For K2SeBr6 (I4/mmm), we look for the share of K replaced by Rb at which the lattice parameter c comes to 10.8906 Å, within 0.0090 Å. Each run is a calculation with PET-OMat-S in UPET 0.3.1. Calculations are available only at the following settings: 0, 25, 50, 75 and 100 %.

Our starting point is 75 %, which gives 10.8471 Å. The result is too low, but one run says nothing about the direction. A second run at 25 % gives 10.7571 Å. From a straight line through the two most recent results, the target lies at about 99 %. So the next run is at 100 %, the nearest available setting. It gives 10.8952 Å. That is close enough to 10.8906 Å, and the search stops after three runs.